One at a time, 11 crystals that contain silicon are calculated with PET-OMAD-S in UPET 0.3.1 until one has a c-axis lattice thermal conductivity at 300 K of 57 W/(m K), within 2 W/(m K).

Each candidate has a known transverse speed of sound from earlier calculations. They are as follows.

| candidate | structure | transverse speed of sound (km/s) |
|---|---|---|
| SiO2 | P3_121 | 3.936 |
| SiO2 | P3_221 | 3.974 |
| CdAg2SiSe4 | I-42m | 1.654 |
| SiGe2 | I4_1/amd | 3.119 |
| Mg3ZnSi2O8 | R-3m | 4.878 |
| Si9C | I-4 | 5.102 |
| SiO2 | I-42d | 3.670 |
| Si4GeSn | I-4m2 | 3.159 |
| Si9Ge | I-4 | 4.312 |
| Si7Ge5 | P3m1 | 3.535 |
| SiC | wurtzite | 7.610 |

Among crystals that contain silicon, a higher transverse speed of sound has mostly gone with a higher c-axis lattice thermal conductivity at 300 K in earlier results. The search uses this as a guide, within crystals that contain silicon. The search starts with Si7Ge5, whose c-axis lattice thermal conductivity at 300 K comes out at 27 W/(m K). Since the value is too low, SiO2 (P3_121) is chosen for its higher transverse speed of sound of 3.936 km/s. Its result is 9 W/(m K). SiO2 (P3_121) does not follow the guide: its result is further off. Transverse speed of sound alone does not decide the matter, and the search continues. Since the value is too low, Si9Ge is chosen for its higher transverse speed of sound of 4.312 km/s. Its result is 37 W/(m K). A straight line through the last two results puts the target at a transverse speed of sound of about 4.581 km/s. Of those left, Mg3ZnSi2O8 comes nearest (4.878 km/s) and gives 15 W/(m K). For Mg3ZnSi2O8, the result moved away from the target rather than towards it. Transverse speed of sound is therefore not the whole story. The search continues. Since the value is too low, Si9C is chosen for its higher transverse speed of sound of 5.102 km/s. Its result is 57 W/(m K). Si9C meets the target with 57 W/(m K), after five runs.